For HfN (rock salt), the question is which share of Hf replaced by Nb gives a mean nearest-neighbour distance of 2.281 Å, to within 0.002 Å. It is answered with RPBE calculations in VASP. Calculations are restricted to 0, 25, 50 and 75 %, with no values in between.

Starting at 75 % gives 2.248 Å. The first run used a setting at one end of the available range, and its value was too low. Only settings on one side therefore remain, and the next is 25 %, which gives 2.270 Å. Moving on in the same direction to 0 % gives 2.280 Å. That is close enough to 2.281 Å, and the search finishes here.